Selecting among crystals of space group Pnma that contain bromine by band gap

The question here is which of 10 crystals of space group Pnma that contain bromine has a band gap of 1.881 eV, within 0.100 eV, with the band gap calculated for one candidate at a time at the r2SCAN level in VASP.

Previous calculations have established the formation energy for each candidate, and the table that follows gathers these results.

| candidate | formation energy (eV/atom) |
|---|---|
| CsBaBr3 | −2.4504 |
| CsSnBr3 | −1.4706 |
| BaBr2 | −2.6722 |
| CaInBr3 | −1.8040 |
| TlPbBr3 | −1.1613 |
| MgInBr3 | −1.4418 |
| CsPbBr3 | −1.6165 |
| CsSrBr3 | −2.4002 |
| InCdBr3 | −1.0499 |
| BiSeBr | −0.6881 |

For crystals of space group Pnma that contain bromine, earlier results show that the formation energy and the band gap mostly move in opposite directions, with a higher formation energy usually coinciding with a smaller band gap, and the search made use of this.

The first calculation, for CsBaBr3, returns 5.017 eV. As the result exceeds the target, the search turns to a crystal with a higher formation energy, namely BiSeBr (−0.6881 eV/atom), and obtains 1.944 eV. This value matches the target of 1.881 eV within the tolerance, so this crystal is the one sought.